I looked for a crystal among 9 crystals that contain hafnium with a volume per atom of 15.5 Å³, give or take 0.4 Å³. Each candidate was calculated in turn with PET-OMAD-S in UPET.

The candidates, with their known mean atomic mass:

```
candidate      structure  mean atomic mass (u)
HfTi3N4             C2/m                  47.3
Hf3Sb           P6_3/mmc                 164.3
Hf3Ti4N7            R-3m                  58.9
HfSi2             P6_422                  78.2
Zr2HfN3           I4/mmm                  67.2
HfNF        half-Heusler                  70.5
HfW3Si4             Pmm2                 105.3
Hf2TiNb3N6          P3m1                  64.0
Zr3Hf         Cu3Au type                 113.0
```

I chose the next candidate using a trend from earlier results for crystals that contain hafnium: where the mean atomic mass is higher, the volume per atom is mostly larger as well. For HfTi3N4, the first one I calculated, the volume per atom is 9.9 Å³. Below the target, so I went to a higher mean atomic mass. HfSi2 (78.2 u) gives 15.8 Å³. This crystal fits the target within the tolerance, and I stopped the search after two runs.